Using optB88-vdW in SIESTA, we calculate the density of 11 crystals of space group Cm one after the other until one reaches 11.4 g/cm³ within 0.4 g/cm³.

The following table lists the mean atomic mass of each candidate, which is known beforehand.

```
candidate   mean atomic mass (u)
Si4GeC3                     27.6
Si3Ge4Sn2C                  62.4
NbVO5                       32.0
Y3AlN4                      43.7
Ge7SnSe8                    78.7
B6AsP5                      24.6
CoNiPt2                    126.9
KPH2SO3                     19.0
TaNb2W3C5                   88.9
Nb3W3C5                     80.9
Rb2KNaS6                    42.5
```

For crystals of space group Cm, previous results indicate that mean atomic mass and density mostly rise together, so that a higher mean atomic mass points to a higher density. This serves as a guide in the search. A first calculation, for Rb2KNaS6, returns 2.6 g/cm³. The value lies below the target. We therefore choose TaNb2W3C5, with a higher mean atomic mass of 88.9 u, and obtain 12.5 g/cm³. Drawing a straight line through the two latest results, we expect the target at a mean atomic mass of roughly 83.7 u. Nb3W3C5, with 80.9 u, lies nearest among the rest. It yields 11.4 g/cm³. The crystal therefore satisfies the condition, and the search stops here.